Which of 16 sheets that contain chlorine has an electron affinity of 3.57 eV, within 0.10 eV? Each candidate is calculated in turn. The calculations use PBE+D3(BJ) in GPAW 26.7.0.

Each candidate already has a calculated band gap. The values are as follows.

```
candidate	form	band gap (eV)
ZnCl2	5 layers	3.9
ZrHfN2Cl2	single layer	2.1
Bi4BrCl3O4	2 layers	2.5
HfCdCl6	single layer	3.7
BeCl2	single layer	5.9
Cd2I3Cl	single layer	2.3
CuTe2Cl	single layer	0.8
MgZnCl4	3 layers	4.5
AlGaCl6	single layer	3.9
ZrCl2	single layer	1.0
AlClO	single layer	5.9
MgCl2	turned 180°, Cl over Cl	6.1
CuCl	4 layers	2.2
TiRhCl6	2 layers	0.2
Al2Cu2Bi2S3Cl8	single layer	1.4
Bi2PICl2	single layer	1.2
```

The candidates are sheets that contain chlorine. For such sheets that contain chlorine, earlier results link a larger band gap with a smaller electron affinity in most cases. The choice relies on this link.

The first candidate is Bi4BrCl3O4. Its electron affinity comes out at 4.80 eV. Too high. The next pick is MgZnCl4, whose band gap is larger, at 4.5 eV. The result is 3.58 eV. That is the crystal looked for. No further candidates are needed.